# Searching among crystals that contain indium for a chosen mean nearest-neighbour distance

The task is to find, among 12 crystals that contain indium, one whose mean nearest-neighbour distance equals 2.4234 Å to within 0.0080 Å. Candidates are calculated one after another with GFN1-xTB, using tblite 0.8.0.

As a guide, the following table gives the mean atomic mass of each crystal, already known.

| candidate | structure | mean atomic mass (u) |
|---|---|---|
| AlGa6InAs4P4 | P1 | 61 |
| Al3Ga6In2SbP12 | C2 | 51 |
| In4SbP3 | Cm | 84 |
| Ga5InAs5P | Cm | 72 |
| In4SbP3 | Amm2 | 84 |
| Al2Ga2InAs5 | R3m | 68 |
| Al4Ga2InAs6P | Cm | 60 |
| Ga2InAs3 | C222 | 80 |
| In4As3P | I2_12_12_1 | 89 |
| AlGa3InP5 | R3m | 51 |
| Al2Ga3InAs6 | P31m | 69 |
| AlGaIn2AsP3 | Pm | 62 |

In crystals that contain indium, as earlier calculations show, a higher mean atomic mass mostly coincides with a larger mean nearest-neighbour distance. The search takes this tendency as its guide.

Beginning with In4SbP3 (Amm2), the mean nearest-neighbour distance is found to be 2.6061 Å. With the value above the target, Al3Ga6In2SbP12 is chosen for its lower mean atomic mass of 51 u. Its result is 2.4134 Å. Too low, then. Moving to a higher mean atomic mass leads to Al4Ga2InAs6P (60 u), for which the calculation returns 2.4160 Å. With this value close to 2.4234 Å, the search has found its crystal after three runs.